## Solution sheet: biaxial strain in the (100) plane and the volume per atom of Cd2SnO4 (Pbam)

We look for the biaxial strain in the (100) plane that brings the volume per atom of Cd2SnO4 (Pbam) to 12.844 Å³. A deviation of 0.040 Å³ is allowed. The method is r2SCAN+SOC, in the unnamed code. The choice of setting is limited to -2.4, -1.2, 0, +1.2 and +2.4 %.

Start at 0 %. The result is 12.682 Å³. The value so far is too low. We know that stretching a crystal usually gives it more volume. So the next setting is +2.4 %. It gives 13.041 Å³. The last two runs give a straight line. It reaches the target at about +1.1 %. We run at +1.2 %, the nearest setting, and get 12.860 Å³. The value lies within the tolerance, so we stop.